Finding the strain along [0001] under uniaxial stress at which LiTaO3 (R3c) reaches a target uniaxial stress

We determine at what strain along [0001] under uniaxial stress the uniaxial stress of LiTaO3 (R3c) comes to 1.812 GPa within a tolerance of 0.400 GPa. The calculations are carried out with PBEsol in VASP. The setup permits computations at -1.6, -0.8, +0.8 and +1.6 %, and no further settings are included in the series.

Starting at -0.8 %, we obtain -1.794 GPa.
As the current result is too low and more stretching needs more tensile stress, the search continues on the side this indicates, with +0.8 %. That run gives 1.797 GPa.
The result therefore agrees with the target of 1.812 GPa within the tolerance, and no further runs are needed.